### Locating the pressure at which Si3Ge5 (P3m1) attains a given band gap

The aim of this series is to determine at which pressure the band gap of Si3Ge5 (P3m1) reaches 0.191 eV, within 0.004 eV. Calculations with PBE in GPAW are used to answer this. Runs are possible at 0, 2, 4 and 6 GPa and at no other settings.

The initial run was made at 0 GPa and produced 0.246 eV. The first run used the setting at one end of the range, and its value came out too high. That leaves only the settings on one side, so 4 GPa is tried next. It gives 0.190 eV.

The target of 0.191 eV is thus reached at 4 GPa, where the value is 0.190 eV. An interpolation between the runs indicates that a value of exactly 0.191 eV corresponds to roughly 3.93 GPa.